Screening crystals of three elements by their minimum direct gap

We search among 13 crystals of three elements for one whose minimum direct gap equals 2.62 eV to within 0.20 eV. Each candidate is calculated in turn, using HSE06 in VASP. Before these calculations, the crystal structures had been relaxed with a different method, namely PBEsol. For each candidate, the mean atomic mass is known in advance, as shown in the following table.

<table>
<tr><th>candidate</th><th>mean atomic mass (u)</th></tr>
<tr><td>Be4CdS5 (I-4m2)</td><td>30.88</td></tr>
<tr><td>AgAuI2 (R3m)</td><td>139.66</td></tr>
<tr><td>HfSn3O8 (I-42m)</td><td>55.22</td></tr>
<tr><td>ZnCd5S6 (P3m1)</td><td>68.32</td></tr>
<tr><td>ZrSO (P2_13)</td><td>46.43</td></tr>
<tr><td>MgZnO2 (P4/mmm)</td><td>30.42</td></tr>
<tr><td>KTcO4 (I4_1/a)</td><td>33.35</td></tr>
<tr><td>FePI (Pmn2_1)</td><td>71.24</td></tr>
<tr><td>LaScO3 (C2/c)</td><td>46.37</td></tr>
<tr><td>Rb6BrCl5 (Cmmm)</td><td>64.16</td></tr>
<tr><td>ZrCoBi (half-Heusler)</td><td>119.71</td></tr>
<tr><td>PbSb2O6 (R3)</td><td>60.75</td></tr>
<tr><td>SrZrO3 (Cmcm)</td><td>45.37</td></tr>
</table>

The choice of candidates is guided by what earlier results show for crystals of three elements, namely that those with a higher mean atomic mass mostly have a smaller minimum direct gap.

1. Taking HfSn3O8 first, we obtain 3.52 eV.
2. Being above the target, the result points toward a higher mean atomic mass, so we calculate FePI (71.24 u) and find 1.46 eV.
3. A straight line through the last two results puts the target at a mean atomic mass of about 62.22 u. Of the candidates left, PbSb2O6 comes nearest, at 60.75 u, and it gives 2.60 eV.

This is within the tolerance around the target of 2.62 eV, so the crystal sought has been found.